This section describes a search among 11 films with (11-20) faces that contain oxygen for one whose ionisation energy equals 6.843 eV, within 0.100 eV. Each candidate is calculated individually with LDA in VASP.

The table below lists the previously calculated band gap for each of the candidates.

<table>
<tr><th>candidate</th><th>crystal structure</th><th>film</th><th>band gap (eV)</th></tr>
<tr><td>ScInO3(11-20)</td><td>R3c</td><td>10.7 Å</td><td>2.353</td></tr>
<tr><td>ScInCdO4(11-20)</td><td>R3m</td><td>6.8 Å</td><td>1.649</td></tr>
<tr><td>MgSnO3(11-20)</td><td>R-3</td><td>5.2 Å</td><td>2.031</td></tr>
<tr><td>ScAlO3(11-20)</td><td>R3c</td><td>10.1 Å</td><td>3.894</td></tr>
<tr><td>MgGeO3(11-20)</td><td>R-3</td><td>7.4 Å</td><td>2.708</td></tr>
<tr><td>InCuO2(11-20)</td><td>P6_3/mmc</td><td>4.9 Å</td><td>0.336</td></tr>
<tr><td>AlInO3(11-20)</td><td>R3c</td><td>5.1 Å</td><td>1.707</td></tr>
<tr><td>RbLiO(11-20)</td><td>P6_3/mmc</td><td>3.4 Å</td><td>0.956</td></tr>
<tr><td>MgZn3O4(11-20)</td><td>P3m1</td><td>8.0 Å</td><td>1.685</td></tr>
<tr><td>MgZn2O3(11-20)</td><td>P3m1</td><td>6.4 Å</td><td>1.843</td></tr>
<tr><td>Li2NbBiO6(11-20)</td><td>R-3</td><td>7.7 Å</td><td>1.080</td></tr>
</table>

For films with (11-20) faces that contain oxygen, previous results indicate that the ionisation energy is mostly higher where the band gap is larger. The next candidate is chosen on this basis. The search begins with InCuO2(11-20). Its ionisation energy is calculated to be 4.913 eV. Being below the target, this result points to a crystal with a larger band gap. ScInCdO4(11-20), whose band gap is 1.649 eV, gives 5.915 eV. Fitting a straight line to the last two points gives a band gap of roughly 2.865 eV for the target. Among the candidates left, MgGeO3(11-20), with 2.708 eV, is closest. Its result is 7.346 eV. The straight line through the two latest results reaches the target at a band gap near 2.336 eV. ScInO3(11-20), whose band gap of 2.353 eV is the closest among those left, gives 6.837 eV. This is the crystal that was sought, and the search concludes here.